Finding a suitable substitution energy among chlorine-doped crystals

Which of 14 chlorine-doped crystals has a substitution energy of -0.31 eV, within 0.06 eV? To answer this, we calculate the substitution energy with PET-OMAD-S in UPET, one candidate at a time. Earlier calculations already give the distance to the site's neighbours of each candidate, as listed in the table below.

```
candidate	crystal structure	defect	mean distance to neighbours (Å)
Ni3Se4	C2/m	Cl-doped, cell of 28 atoms	2.4546
CdTe	P3_121	Cl-doped, cell of 24 atoms	2.8850
NiTeSe	P3m1	Cl-doped, cell of 27 atoms	2.3809
Cd4Te3S	Pmm2	Cl-doped, cell of 32 atoms	2.9069
In2Se3	P6_1	Cl-doped, cell of 30 atoms	2.8137
KMo3Se3	P6_3/m	Cl-doped, cell of 28 atoms	2.6046
ZnCdSeS	P3m1	Cl-doped, cell of 36 atoms	2.6530
ZnS	zinc blende	Cl-doped, cell of 32 atoms	2.5405
Zn5CdS6	P3m1	Cl-doped, cell of 36 atoms	2.6438
Zr3TiC4	Pm-3m	Cl-doped, cell of 32 atoms	2.4600
TaNbW2S8	–	Cl-doped, sheet, cell of 36 atoms	2.4778
V5S4	I4/m	Cl-doped, cell of 27 atoms	2.4223
Cu2S	I4_1/amd	Cl-doped, +0.75% biaxial strain in the (001) plane, cell of 24 atoms	2.3631
In2PTe	R-3m	Cl-doped, cell of 28 atoms	3.0185
```

Earlier results for chlorine-doped crystals show that those with a larger distance to the site's neighbours mostly have a lower substitution energy, and this guides the choice of candidates. The first candidate is Cl-doped NiTeSe, with a substitution energy of -0.22 eV. This is too high, so a crystal with a larger distance to the site's neighbours comes next: Cl-doped V5S4, with 2.4223 Å. It gives 1.62 eV. Contrary to the rule of thumb, Cl-doped V5S4 takes us further from the target. This shows that the distance to the site's neighbours is not the only thing that matters, and we go on. To lower the result, we chose Cl-doped In2PTe, whose distance to the site's neighbours is larger (3.0185 Å). This gives -1.21 eV. A straight line through the last two results puts the target at a distance to the site's neighbours of about 2.8289 Å. Of the remaining candidates, Cl-doped In2Se3 comes nearest, with 2.8137 Å, and gives -0.66 eV. Joining the last two results with a straight line points to a distance to the site's neighbours near 2.6834 Å. The closest remaining candidate is Cl-doped ZnCdSeS, at 2.6530 Å, which yields -0.27 eV. This matches the target within the tolerance, so this crystal is the one we were looking for.